Searching films that contain lead for a target surface energy

To find which of 10 films that contain lead reaches a surface energy of 0.102 J/m² within 0.020 J/m², calculations with SevenNet-l3i5 in SevenNet are made candidate by candidate.

Values of the mean nearest-neighbour distance for all candidates are available from earlier calculations and appear below.

| candidate | crystal structure | film | mean nearest-neighbour distance (Å) |
|---|---|---|---|
| PbSe(001) | rock salt | 6.2 Å | 2.8341 |
| Pb4SeS3(11-20) | R-3m | 6.4 Å | 2.7859 |
| PbS(110) | rock salt | 8.3 Å | 2.7531 |
| Pb7Se2S5(010) | C2/m | 8.5 Å | 2.7589 |
| SiPbC2(11-20) | P6_3mc | 5.1 Å | 1.8482 |
| ZnPbPN(11-20) | P3m1 | 7.5 Å | 2.1350 |
| Ba2PbO4(001) | I4/mmm | 13.3 Å | 2.3453 |
| PbTe(110) | rock salt | 11.4 Å | 3.1763 |
| K2PbPCl(100) | Cmmm | 6.5 Å | 3.0136 |
| Ba2SnPbO6(100) | I4/m | 11.8 Å | 2.2037 |

For films that contain lead, earlier results indicate that the surface energy is mostly lower where the mean nearest-neighbour distance is larger. The search uses this as a guide.

1. For K2PbPCl(100), the first candidate, the result is 0.060 J/m².
2. That is too low, so a crystal with a smaller mean nearest-neighbour distance comes next: PbSe(001), whose mean nearest-neighbour distance is 2.8341 Å. It gives 0.110 J/m².

The crystal thus meets the target within the tolerance, and the search ended.